Matching a wanted electron affinity with one of the films that contain aluminium

To find which of 15 films that contain aluminium has an electron affinity of 4.93 eV, within 0.10 eV, we run HSE06@PBE calculations in GPAW on one candidate at a time. The crystal structures were relaxed beforehand with another method, PBEsol.

Earlier calculations give the band gap of each candidate:

```
candidate,crystal structure,film,band gap (eV)
Al4GaP5(100),I-4,4.3 Å,1.271
AlGa2As3(100),Imm2,10.1 Å,1.414
AlP(110),zinc blende,15.5 Å,1.929
AlInAg2Se4(100),I-4,12.0 Å,1.295
AlGa4N5(100),I-4,14.1 Å,0.774
Al2BAs3(11-20),P3m1,7.6 Å,1.468
AlGaInN3(001),P2_1,4.9 Å,2.425
Al2GaN3(11-20),P3m1,6.2 Å,3.423
AlSb(10-10),wurtzite,7.5 Å,1.638
Al2InAs2P(010),Cm,8.1 Å,1.927
LiAlF4(110),P-43m,5.9 Å,9.098
Al4Ga2Sb3P3(11-20),–,"9 Å, P at the surface",1.212
Al2GaP3(11-20),P3m1,5.8 Å,1.156
AlN(110),zinc blende,4.6 Å,2.831
Al2B3N5(100),C2,9.4 Å,4.949
```

We can use a trend from earlier results: in films that contain aluminium, a larger band gap usually comes with a smaller electron affinity.

The calculation for AlGaInN3(001), the first candidate, gives 4.26 eV.

Too low. We pick a crystal with a smaller band gap, Al2GaP3(11-20) (1.156 eV), and get 4.92 eV.

That matches 4.93 eV closely enough, and we have found our crystal.